## Tuning the lattice parameter a of AlCuPt (Imma) through the pressure

The aim of this part of the work was to locate the pressure for which the lattice parameter a of AlCuPt (Imma) equals 4.680 Å within a tolerance of 0.003 Å. The calculations were carried out with PBEsol in VASP 6.6.1. Since runs are possible only at 0, 2.5, 5 and 10 GPa, the answer is restricted to these values.

At 0 GPa, the initial run gives 4.695 Å. It is known that pressure usually shortens the lattice parameters. As the current result was too high, this pointed to 5 GPa as the next setting, and the run there gave 4.664 Å.

From a linear estimate through the previous two runs, the target should lie at about 2.4 GPa. The closest setting that can be used is 2.5 GPa, and it gives 4.680 Å. This is close enough to the target of 4.680 Å to fall within the tolerance, which ended the search.

For completeness, every run discussed in this section is collected in the following table, arranged in the order in which it was carried out.

```json
[
  {"pressure (GPa)": 0, "a (Å)": 4.695},
  {"pressure (GPa)": 5, "a (Å)": 4.664},
  {"pressure (GPa)": 2.5, "a (Å)": 4.680}
]
```